### Memo: density of states near the Fermi level requirement and candidate selection among crystals that contain cobalt

To find which of 12 crystals that contain cobalt reaches a density of states near the Fermi level of 1.3 states/eV per atom (within 0.1 states/eV per atom), candidates were run one by one with rev-vdW-DF2 in VASP. The crystal structures had been relaxed with PBEsol before these calculations.

Listed below is the mean atomic mass of each candidate, known in advance.

```
candidate,structure,mean atomic mass (u)
FeCo3,P4/mmm,58.2
LaCo5,P6/mmm,72.3
CaMnCoP2,I-4m2,43.2
AlCoNiCu,P4mm,52.0
Fe3CoNiPd,Amm2,65.3
Co7Pd,Fmmm,64.9
Co7Rh,Fmmm,64.4
Al3CoRu2,Cmmm,57.0
Co5CuSn2,Pmm2,74.5
In2Co2Au,P3m1,108.9
NbCoCuAg,Pmmm,80.8
Fe2Co3Ni3,Pmmm,58.1
```

Within crystals that contain cobalt, the mean atomic mass and the density of states near the Fermi level have tended to rise together: those with a higher mean atomic mass mostly have a higher density of states near the Fermi level. This informs the choice.

The first candidate is NbCoCuAg, and its density of states near the Fermi level comes out as 0.9 states/eV per atom. Since the result falls short, In2Co2Au is chosen for its higher mean atomic mass of 108.9 u. Result: 1.2 states/eV per atom. Target of 1.3 states/eV per atom met. This crystal is the one the search was after.